# Finding the biaxial strain in the (110) plane that brings CsRbH2 (P4/mmm) to a chosen in-plane stress

At which biaxial strain in the (110) plane does the in-plane stress of CsRbH2 (P4/mmm) reach −0.498 GPa, within 0.080 GPa? Calculations with AM05 in Quantum ESPRESSO answer this. We can compute the crystal only at -2.4, -1.2, +1.2 and +2.4 %.

Starting at +1.2 %, we get 0.304 GPa. The current value is too high. It is known that more stretching needs more tensile stress, so the search shifts to −1.2 % and finds −0.354 GPa.

The change moved the result toward the target but not all the way. A run at −2.4 % gives −0.761 GPa. The target of −0.498 GPa lies between the results for −2.4 % and −1.2 %, two neighbouring settings, yet neither result falls within the tolerance. The closer one is −1.2 %, with −0.354 GPa. A straight line between the two results reaches the target at about −1.6 %.